The question was which of 12 crystals of space group P4/mmm that contain silver had a shear modulus of 12.79 GPa, within 2.00 GPa. We calculated the shear modulus one candidate at a time, with r2SCAN in the unnamed plane-wave code. The mean nearest-neighbour distance of every candidate was already known from earlier calculations. Here they are.

```
candidate  mean nearest-neighbour distance (Å)
Cu2AgRh                                  2.593
NiAgRu2                                  2.586
TiAlAg2                                  2.780
AgPt                                     2.766
NiCu2Ag                                  2.596
VAg3                                     2.838
Al3Ag                                    2.836
Al4Ni3Ag                                 2.499
Li2MgAg                                  2.875
Al5AgWMo                                 2.725
AgIr2W                                   2.712
TiAgIr2                                  2.736
```

We relied on a trend seen in crystals of space group P4/mmm that contain silver. Where the mean nearest-neighbour distance was larger, the shear modulus was mostly lower. The next candidate was picked on that basis.

The search began with Al5AgWMo, which gave 99.88 GPa.

That was too high. So a crystal with a larger mean nearest-neighbour distance came next: Li2MgAg, with 2.875 Å. It gave 14.12 GPa.

That was within the tolerance, so this crystal was the one sought. No more crystals were tried.